### Which biaxial strain in the (001) plane gives Ta2NbSi6 (C222) the mean nearest-neighbour distance we want?

Using SevenNet-l3i5 in SevenNet 0.13.0, I look for the biaxial strain in the (001) plane at which the mean nearest-neighbour distance of Ta2NbSi6 (C222) equals 2.598 Å, within 0.001 Å. I can only run the calculations at -2, -1, 0, +1 and +2 %, so the answer must be picked from these settings.

The first calculation is at +1 %. It gives 2.577 Å.

This is too low, and one run does not tell me which way to go. So I make a second run at +2 %, which gives 2.572 Å.

The last step went the wrong way, so I try 0 %, on the other side. This gives 2.584 Å.

The linear estimate from the last two runs is about -2.3 %. I use -2 %, the nearest available setting, which gives 2.598 Å.

This is within the tolerance of the target, so I stop here after four runs.